The aim was to find which of 10 films that contain lead has an electron affinity of 3.67 eV to within 0.05 eV. Candidates were calculated one after another with Quantum ESPRESSO 7.5 at the rev-vdW-DF2 level.

Earlier calculations provide the band gap for every candidate. These values are given below.

```
candidate	film	band gap (eV)
GePbS2(110)	8 Å, Ge at the surface	0.79
PbSe(110)	13 Å, Pb at the surface	0.84
PbS(110)	8 Å, Pb at the surface	1.26
SnPb2Se3(110)	13 Å, Sn at the surface	0.75
Pb2BrCl3(001)	9 Å, Br at the surface	3.08
PbSnS2(110)	8 Å, Sn at the surface	1.14
Pb2Cl3F(001)	9 Å, F at the surface	3.82
PbCl2(001)	9 Å, Cl at the surface	3.33
GePbTe2(11-20)	8 Å, Pb at the surface	0.51
ZnPbS2(110)	8 Å, Zn at the surface	0.44
```

The choice of the next candidate was based on earlier results for films that contain lead, according to which a larger band gap is mostly accompanied by a smaller electron affinity.

For GePbS2(110), the first candidate, the electron affinity was calculated as 4.71 eV. The value being above the target, the next candidate was PbCl2(001), which has a larger band gap (3.33 eV). It gave 3.60 eV. Fitting a straight line to the last two results pointed to a band gap of about 3.17 eV. Next was Pb2BrCl3(001), with 3.08 eV, the nearest available. Result: 3.68 eV. This crystal matches the target of 3.67 eV within the tolerance and was accordingly taken as the result of the search.